The search covers 13 crystals that contain indium, looking for a minimum direct gap of 1.535 eV within 0.080 eV, and each candidate is calculated individually with PBE in GPAW 26.7.0. The crystal structures were relaxed beforehand with r2SCAN.

The mean atomic mass, known beforehand for all candidates, is given in the table below.

| candidate | structure | mean atomic mass (u) |
|---|---|---|
| AlInP2 | Pmn2_1 | 51 |
| Al2InAsP2 | Cm | 51 |
| ScAl2InO6 | R3 | 31 |
| Zn2Ga3InO8 | R-3m | 42 |
| AlInSbP | R3m | 74 |
| InTlTe2 | I4/mcm | 144 |
| YScIn2N4 | C2/m | 52 |
| InAgO2 | R-3m | 64 |
| In7As2P5 | C2 | 79 |
| Ba2YInSe5 | Cmc2_1 | 97 |
| Y2Sc2InN5 | Immm | 45 |
| InS | I4/mcm | 73 |
| In2Se3 | Pnma | 93 |

Among crystals that contain indium, earlier results indicate that a higher mean atomic mass usually goes with a smaller minimum direct gap. That trend is used to guide the search. InAgO2 was calculated first and gives a minimum direct gap of 1.045 eV. Being too low, this calls for a candidate with a mean atomic mass that is lower. AlInP2, at 51 u, gives 1.546 eV. AlInP2 meets the target with 1.546 eV, after two runs.